This section seeks the strain along [100] under uniaxial stress at which NbAs (I4_1md) attains a volume per atom of 18.02 Å³, to within 0.01 Å³, using PBE as implemented in CP2K. Calculations are available only at -1.5, 0, +1.5 and +3 %, so the answer can be given only in terms of these settings.

The search begins at 0 %, where the calculation yields 17.95 Å³. It is established that stretching a crystal usually gives it more volume. As the value found up to this point is too low, the search continued at +3 %, where the calculation gave 18.10 Å³. Drawing a straight line through the two most recent runs places the target at roughly +1.4 %, so the next run is made at the nearest available setting, +1.5 %, and gives 18.02 Å³. This lies within the tolerance of the target, and the search therefore ends here.